Finding the biaxial strain in the (10-10) plane that gives Ag5Ge2 (R-3m) the wanted in-plane stress

The task is to find the biaxial strain in the (10-10) plane that brings the in-plane stress of Ag5Ge2 (R-3m) to −0.20 GPa, within 0.04 GPa, using PET-OMat-S in UPET. Before guessing, remember that the setting can only be -1, -0.5, +0.5 and +1 %, because those are the runs we are able to do.

Our first run is at +0.5 %, and it returns 0.23 GPa.

So far the result is too high. We know that more stretching needs more tensile stress. That points us to −0.5 %, which comes out at −0.18 GPa. This one meets the target, since −0.5 % gives −0.18 GPa, and we needed two runs to get there.